## Finding a crystal with a given heat capacity at 300 K among crystals of space group P3m1

Which of 14 crystals of space group P3m1 has a heat capacity at 300 K of 22.4 J/(K·mol of atoms), within 0.3 J/(K·mol of atoms)? We calculated the heat capacity at 300 K with PET-OMAD-S in UPET, one candidate at a time. Earlier calculations give the mean nearest-neighbour distance of every candidate. These values are listed below.

```
candidate,mean nearest-neighbour distance (Å)
MgZn2S3,2.3374
TiAlCu,2.6469
Al2InN3,1.9245
Zn2TeS,2.4218
MgCdTe2,2.7954
Ga2InN3,1.9708
AlBSbP,2.1488
GaB2P3,2.0186
MgCdSe2,2.5916
GaAlN2,1.9094
MgCd2S3,2.4828
Zn2CdTeSe2,2.4919
MgCdS2,2.4679
B2PN,1.6842
```

For crystals of space group P3m1, earlier results show that the heat capacity at 300 K is mostly higher where the mean nearest-neighbour distance is larger. The search made use of this.

Zn2TeS was calculated first. It gives 23.6 J/(K·mol of atoms). The result exceeds the target. MgZn2S3, with its smaller mean nearest-neighbour distance of 2.3374 Å, gives 22.4 J/(K·mol of atoms). It is therefore the crystal we were looking for. The search took two runs.